Question: which of 10 crystals of space group R3m reaches a density of 7.647 g/cm³, within 0.070 g/cm³? I compute candidates one by one using SevenNet-0+D3(BJ) in SevenNet.

The mean atomic mass is already known for each candidate, as listed below.

```
candidate    mean atomic mass (u)
Bi3SbTe6                      151
SiPbAs2                        96
BiSbSe3                       114
KNbO3                          36
ScInO3                         42
GaInAs2                        84
InGaZnO4                       45
Zn5Te3Se2                      87
BiSb3Te3Se3                   119
LaYGeI2                       111
```

For crystals of space group R3m, earlier results show mean atomic mass and density mostly rising together: a higher mean atomic mass usually means a higher density. I pick candidates accordingly. The first candidate is LaYGeI2, and its density comes out as 5.249 g/cm³. Since the value falls short, I move to a higher mean atomic mass and choose Bi3SbTe6 (151 u). The result is 7.627 g/cm³. It matches the target of 7.647 g/cm³, and I stop after two runs.